The question is which biaxial strain in the (001) plane brings the volume per atom of Ba10Al10InBi (Pmm2) to 34.106 Å³ within 0.060 Å³. It is answered by runs with r2SCAN in the unnamed plane-wave code. Results can be obtained at 0, +0.8, +1.6 and +2.4 % only.

A first calculation at +1.6 % yields 33.655 Å³. So far the value is too low. It is known that stretching a crystal usually gives it more volume. This points to +2.4 % as the next setting. The result is 34.065 Å³. The result is close enough to the target. No further runs are needed.